The runs below seek the share of Ge replaced by Si at which Ge4Sn (C2/m) has a lattice parameter b of 4.04 Å, within 0.01 Å. All of them were carried out with MACE-MPA-0 in MACE. Calculations in this data set can be run only at 0, 12.5, 50, 87.5 and 100 %, and no intermediate settings are available.

The initial run is made at 100 % and gives 3.99 Å. The search began at one end of the settings, where the result turned out too low. Only one direction was left open after that, and the following run, at 50 %, gave 4.04 Å. The result falls within the tolerance around the target 4.04 Å, which ended the search after two runs.